## Control of the volume per atom of LaTi3Si4 (Pm) through the biaxial strain in the (010) plane

The aim was a volume per atom of 17.187 Å³ for LaTi3Si4 (Pm), within 0.040 Å³, by varying the biaxial strain in the (010) plane. Calculations used MACE-MPA-0 in MACE 0.3.16. Only -3.6, -2.4, -1.2 and 0 % are available as settings for the runs.

At 0 %, the result is 17.659 Å³. It is known that stretching a crystal usually gives it more volume. The result so far was too high, so the next setting was −1.2 %. This gave 17.397 Å³.

From a straight line through the last two results, the target lies at about −2.2 %. At −2.4 %, the closest setting, the value is 17.160 Å³. This is within the tolerance, and the search ends.